Determination of the biaxial strain in the (010) plane that yields a prescribed density in TiNi (P2_1/m)

Calculations with PET-MAD-S 1.6 in UPET 0.3.1 are used to find the biaxial strain in the (010) plane for which TiNi (P2_1/m) attains a density of 6.535 g/cm³, to within 0.020 g/cm³. The settings considered here are restricted to -4.5, -3, -1.5 and 0 %.

The search is begun at 0 %, where 6.497 g/cm³ is found. It is known that stretching a crystal usually lowers its density. With the current value too low, the calculation was therefore repeated at -1.5 %, which yielded 6.581 g/cm³. The target of 6.535 g/cm³ lies between the results for the neighbouring settings -1.5 % and 0 %, but neither result falls within the tolerance. The closest is 0 %, with 6.497 g/cm³. Linear interpolation between the two results places the target at about -0.7 %.